Tuning the ionisation energy of LiScS2 (P-6m2) through the thickness of a film with (11-20) faces

This search concerns LiScS2 (P-6m2). We want its ionisation energy to come to 5.072 eV, within 0.010 eV, by choosing the thickness of a film with (11-20) faces. Each setting is calculated with PBEsol in GPAW 26.7.0. The calculations can be done only at 4.3, 8.7, 13 and 17.4 Å.

A first run at 17.4 Å gives 5.037 eV. The first run used the setting at one end of the range, and its result was too low. Only settings on one side of it are left. The next run uses 8.7 Å. It gives 5.129 eV.

The runs at 8.7 Å and 17.4 Å bracket the target. We try 13 Å, which lies between them. The result is 5.072 eV. The tolerance is met. The search took three runs in total.